At which biaxial strain in the (0001) plane does the volume per atom of WC (WC type) come to 10.84 Å³, within 0.03 Å³? The question is addressed by calculations with r2SCAN, carried out in the unnamed code. Calculations are available only at 0, +1, +2 and +3 %, so the question can be answered only for these settings.

For the first run, at +1 %, the value obtained is 10.60 Å³.

As the result is too low and stretching a crystal usually gives it more volume, the search moves to +2 %. That run gives 10.77 Å³.

The last step moved in the right direction but not far enough. A run further on, at +3 %, gives 10.94 Å³.

The target 10.84 Å³ falls between the results for +2 % and +3 %, which are adjacent settings. Both miss the tolerance. Closest: +2 %, at 10.77 Å³. A straight line between the two results crosses the target near +2.4 %.